Determination of the strain along [111] under uniaxial stress at which NaCl (rock salt) attains a target uniaxial stress

Target: a uniaxial stress of -0.94 GPa (tolerance 0.09 GPa) for NaCl (rock salt), adjusted through the strain along [111] under uniaxial stress. Method: PET-OMat-S, UPET 0.3.1. Within this data set, the setting takes the values -3, -1.5, +1.5 and +3 % only.

At +1.5 %, the first calculation yields 0.49 GPa. The value obtained so far is too high, and more stretching needs more tensile stress. The search therefore moved to -3 %, where the result is -0.93 GPa. This meets the target within the tolerance, so the search terminates.